This search varies the biaxial strain in the (001) plane for Si3Ge (P-4m2). The target is a minimum optical phonon frequency of 107.06 cm⁻¹, give or take 0.50 cm⁻¹. The calculations use PBEsol in GPAW. Runs are possible only at -4.5, -3, -1.5 and 0 %.

The search begins with a run at −1.5 %, which gives 110.17 cm⁻¹. The value is too high. With one point the direction is unclear. At 0 %, the second run gives 113.58 cm⁻¹. A straight line through the last two runs reaches the target at about −2.9 %. The nearest available setting is −3 %. It gives 106.76 cm⁻¹. This falls within the tolerance of the target value, 107.06 cm⁻¹. The search ends after three runs.